At which biaxial strain in the (001) plane does the minimum optical phonon frequency of SnO2 (rutile) reach 102 cm⁻¹, within 2 cm⁻¹? Calculations with LDA in CP2K answer this. Results can be obtained at -1.6, -0.8, 0, +0.8 and +1.6 % only.

The search begins at 0 %, which gives 95 cm⁻¹. This is too low. One run does not show which way to go, so a second run follows at -0.8 %. It gives 86 cm⁻¹.

By a straight line through the last two results, the target lies at about +0.62 %. The nearest setting available is +0.8 %. There the result is 102 cm⁻¹. This is within the tolerance of the target. The search ends with three runs in total.